### Selecting among crystals that contain beryllium by volume per atom

Among 14 crystals that contain beryllium, the one with a volume per atom of 18.615 Å³, within 0.600 Å³, was sought by calculating one candidate after another with PBEsol in Quantum ESPRESSO.

The candidates are listed below together with their mean atomic mass, known in advance.

| candidate | mean atomic mass (u) |
|---|---|
| BeSO4 (I-4) | 18 |
| Zn3BeCd3Se7 (R3m) | 78 |
| BaBe2N2 (I4/mcm) | 37 |
| BeSiN2 (I-42d) | 16 |
| BeWO4 (F-43m) | 43 |
| BeO (wurtzite) | 13 |
| Be4CdS5 (R3m) | 31 |
| Be2Cd2TeSe3 (P3m1) | 76 |
| BeCd5 (R32) | 95 |
| BeRh (CsCl type) | 56 |
| Mg3BeO4 (I-42m) | 18 |
| Mg3BeTe4 (P-43m) | 74 |
| BeCdF4 (Cmmm) | 33 |
| ZnBe3Se4 (R3m) | 51 |

Earlier results for crystals that contain beryllium show that those with a higher mean atomic mass mostly have a larger volume per atom, and this guided the choice of candidates. The search begins with Mg3BeTe4, which gives a volume per atom of 30.226 Å³. Being too high, the result leads to BeCdF4, a candidate with a lower mean atomic mass of 33 u. Its calculation gives 11.099 Å³. From a straight line through the last two results, the target should lie at a mean atomic mass of about 49 u. Among the remaining crystals, ZnBe3Se4, at 51 u, is closest and gives 18.224 Å³. This is the crystal the search was looking for, so no further candidates were examined.